### Finding a crystal with the wanted mean nearest-neighbour distance among crystals that contain bismuth

The target was a mean nearest-neighbour distance of 1.927 Å, within 0.050 Å, and the candidates were 12 crystals that contain bismuth. I calculated them one at a time with PBEsol in VASP. The table below gives the known mean atomic mass of each candidate.

| candidate | structure | mean atomic mass (u) |
|---|---|---|
| YBi | rock salt | 149 |
| NaYBi6 | P4/mmm | 171 |
| CdPtRhBi | F-43m | 155 |
| SnBi2Se4 | Cccm | 122 |
| AuBiAsCl | R3m | 129 |
| V2AgBiO7 | C2 | 48 |
| Ga2InBi3 | P3m1 | 147 |
| Cu3Ag3SnBi | Pmm2 | 105 |
| AlBiO3 | Cm | 57 |
| SnBi2Se4 | Fmmm | 122 |
| TaPb2BiO6 | C2/m | 90 |
| LaTi2BiO6 | Pmm2 | 54 |

For crystals that contain bismuth, a higher mean atomic mass had mostly gone with a larger mean nearest-neighbour distance in earlier results. I chose candidates with that in mind.

The search began with AuBiAsCl, for which I got 2.752 Å. Since the value was too high, I went for AlBiO3, with a lower mean atomic mass of 57 u. It came out at 1.953 Å. With this crystal inside the tolerance, the search was complete after two runs.